### Matching a target electron affinity within a set of single layers that contain sulfur

Here we search among 16 single layers that contain sulfur for a crystal with an electron affinity of 4.214 eV, give or take 0.080 eV. Each candidate is calculated separately with HSE06@PBE in GPAW 26.7.0. The geometry of each crystal was taken from a previous relaxation, which used r2SCAN as its method.

We can draw on earlier calculations here, since they give the band gap of every candidate. The table that follows summarizes them.

| candidate | band gap (eV) |
|---|---|
| ZrSn3S8 | 1.699 |
| In3TeSeS | 2.151 |
| Zr2SeS3 | 1.846 |
| Zr4SeS7 | 2.055 |
| W2MoSe2S4 | 2.116 |
| Pt3Se2S4 | 2.333 |
| Hf2SeS3 | 1.855 |
| Mo2TeSe2S | 1.831 |
| PbS | 2.317 |
| ZrS2 | 2.258 |
| Zr3PtSeS7 | 1.546 |
| GeS | 2.460 |
| W2SeS3 | 2.228 |
| Ga2InSe2S | 2.582 |
| BiSbS3 | 1.424 |
| PdS2 | 2.065 |

Earlier work on single layers that contain sulfur shows a trend that helps here, since a larger band gap tends to come with a smaller electron affinity. Following this trend, we can pick the next candidate more sensibly.

1. Our first choice is Zr3PtSeS7. Its electron affinity turns out to be 5.150 eV.
2. Since the result is too high, the next candidate should have a larger band gap. Hf2SeS3, at 1.855 eV, gives 4.702 eV.
3. A linear estimate from the last two results gives a band gap of about 2.192 eV. The closest remaining candidate is W2SeS3, at 2.228 eV. The result is 3.485 eV.
4. Estimate by straight line: band gap ≈ 2.005 eV. Next Zr4SeS7 (2.055 eV): 4.802 eV.
5. From a linear estimate based on the last two results, the target lies at a band gap of about 2.132 eV. Among those left, W2MoSe2S4 is nearest (2.116 eV) and gives 3.589 eV.
6. Since the result is too low, the next candidate should have a smaller band gap. PdS2, at 2.065 eV, gives 4.197 eV.

The calculation for PdS2 gives 4.197 eV, which meets the target of 4.214 eV. The search took six runs.